Which pressure gives Ca3Ga (Fm-3m) a mean nearest-neighbour distance of 3.2533 Å, within 0.0090 Å? Runs with r2SCAN+D4 in VASP 6.6.1 settle it. Calculations can be done at 0, 2, 4 and 6 GPa and at no other setting.

The search starts at 2 GPa, with a result of 3.3148 Å. 4 GPa comes next, because pressure usually brings the atoms closer together and the value so far is too high. It gives 3.2530 Å. This meets the target of 3.2533 Å within the tolerance, and the search ends after two runs. Between the runs, the target of 3.2533 Å lies at about 3.99 GPa.